Dependence of the minimum direct gap of GaAlN2 (P-4m2) on thickness of a film with (100) faces

For GaAlN2 (P-4m2), we seek the thickness of a film with (100) faces giving a minimum direct gap of 2.21 eV, with a tolerance of 0.03 eV, from PBE+D3(BJ) calculations carried out in CP2K. The geometries entering these calculations had been relaxed with r2SCAN. Calculations are available only at 4.7, 7.9, 11 and 14.1 Å.

Starting at 14.1 Å, we obtain 2.34 eV.

At the extreme setting the first result was too high, which leaves settings on one side only. The next run, at 7.9 Å, gave 2.22 eV. The result meets the target of 2.21 eV within the tolerance, ending the search after two runs.